**Finding the biaxial strain in the (001) plane that sets the density of Pb6Te2SeS3 (P2/m)**

Goal: find the biaxial strain in the (001) plane that gives Pb6Te2SeS3 (P2/m) a density of 7.74 g/cm³, to within 0.02 g/cm³. Each run is a PBE calculation in the unnamed code. The search is limited to -1.5, 0, +1.5 and +3 %. Runs at other settings are not possible.

At 0 %, the first run gives 7.63 g/cm³.

So far the result is too low. We know that stretching a crystal usually lowers its density. This points to -1.5 %, which gives 7.74 g/cm³.

The result meets the tolerance. We stop here.